### Finding the pressure that gives ZnAu2SiS4 (I-42m) the wanted volume per atom

At which pressure does the volume per atom of ZnAu2SiS4 (I-42m) come to 19.46 Å³, within 0.06 Å³? Calculations with r2SCAN in VASP answer this. Keep in mind that calculations are possible at 0, 2, 4 and 6 GPa only.

We start at 2 GPa and obtain 19.92 Å³.

So far the result is too high, and it is known that pressure lowers the volume per atom. The search therefore continues with 4 GPa and obtains 19.50 Å³.

With this, the result is within the tolerance and we stop after two runs.